Tuning the band gap of KNbO3 (P4mm) by strain along [100] under uniaxial stress

This section locates, by HSE06 calculations in the unnamed plane-wave code, the strain along [100] under uniaxial stress for which the band gap of KNbO3 (P4mm) equals 2.821 eV within 0.004 eV. All structures used here were relaxed beforehand with PBEsol. Calculations are available only at 0, +0.8, +1.6 and +2.4 %.

A first run at 0 % returns 2.904 eV. At the extreme setting the first result was too high, which leaves settings on one side only. The next run, at +0.8 %, gave 2.876 eV. A straight line through the last two runs reaches the target at about +2.37 %. The nearest available setting, +2.4 %, gives 2.823 eV. This value falls within the tolerance, and no further runs are needed.